Target: a mean nearest-neighbour distance of 1.9109 Å for Fe2O3 (R-3c), within 0.0020 Å. To get there, the biaxial strain in the (0001) plane is changed and each run is calculated in LAMMPS with rigid-ion Morse. The available settings are 0, +1.5, +3 and +4.5 %, and no others can be run.

Beginning with +4.5 %, the value comes out at 1.9510 Å. So far the value is too high. Known from physics: stretching a crystal usually moves its atoms apart. Next run uses +3 % and gives 1.9362 Å. The last two runs, joined by a straight line, put the target near +0.4 %. Next is 0 %, the nearest available, with 1.9099 Å. Close enough to 1.9109 Å. Stopped after three runs.